For NaYS2 (R-3m), I'm looking for the share of S replaced by Se that gives a band gap of 2.04 eV ± 0.02 eV, using PBEsol in GPAW with local orbitals. All structures come from an earlier relaxation with r2SCAN. Calculations were possible at 0, 33.3, 50, 83.3 and 100 %, and at no other settings.

Starting at 0 % gives 2.18 eV. First run: an extreme setting, and the value is too high. There is nothing further out in that direction, so the search moves the other way. 50 % gives 1.95 eV. Drawing a straight line through the last two results puts the target near 30 %. I ran the nearest setting, 33.3 %, and got 2.03 eV. Good enough. The search ends here, after three runs in total.